Using SevenNet-0 in SevenNet 0.13.0, we search for the strain along [0001] under uniaxial stress that brings the volume per atom of Er2Al3Cu (R-3m) to 18.88 Å³, accepting any result within 0.01 Å³. Only the settings -1.6, -0.8, 0, +0.8 and +1.6 % are available for runs.

Our first calculation was done at 0 %. It gives 18.96 Å³.

Our current value was too high. Physics helps here: stretching a crystal usually gives it more volume. That fixes the side of the next setting, -1.6 %, and the run there gave 18.88 Å³.

That result falls inside the tolerance, and the search ends after two runs.